Locating the biaxial strain in the (100) plane at which YMnBi2 (I4/mmm) reaches the wanted volume per atom

At which biaxial strain in the (100) plane does the volume per atom of YMnBi2 (I4/mmm) come to 27.248 Å³, within 0.090 Å³? We answer this with PBE runs in Quantum ESPRESSO. We can run the calculations only at 0, +1.5, +3 and +4.5 %.

First run at 0 %: 26.091 Å³. The value so far is too low. Since stretching a crystal usually gives it more volume, the next run moves to +1.5 %, which gives 26.526 Å³. A straight line through the last two runs reaches the target at about +4.0 %. The nearest available setting is +4.5 %, and it gives 27.409 Å³. The runs at +1.5 % and +4.5 % enclose the target. At +3 %, between the two, we obtain 26.975 Å³. The search ends here without a setting that fits. Results for +3 % and +4.5 % lie on either side of 27.248 Å³, and neither is close enough. Of the two, +4.5 % is closest, giving 27.409 Å³. Interpolating linearly between them gives about +3.9 %.

All runs so far appear here in order:

```
strain (%),volume per atom (Å³)
0,26.091
1.5,26.526
4.5,27.409
3,26.975
```